Search over strain along [001] under uniaxial stress for a set volume per atom of SiO2 (I-42d)

The question is which strain along [001] under uniaxial stress brings the volume per atom of SiO2 (I-42d) to 15.302 Å³, within 0.010 Å³. Calculations with PBEsol in VASP answer it. Runs are possible only at -2, -1, 0, +1 and +2 %.

Run one is at 0 %. It gives 15.330 Å³.

The value so far is too high. It is known that stretching a crystal usually gives it more volume. This points to −2 %. The run there gave 15.210 Å³.

Results at −2 % and 0 % enclose the target. The search moves to −1 %, which gives 15.275 Å³.

No available setting hits 15.302 Å³ within the tolerance. The target lies between the results for −1 % and 0 %. The closest is −1 %, with 15.275 Å³. Interpolating linearly between −1 % and 0 % gives about −0.5 %.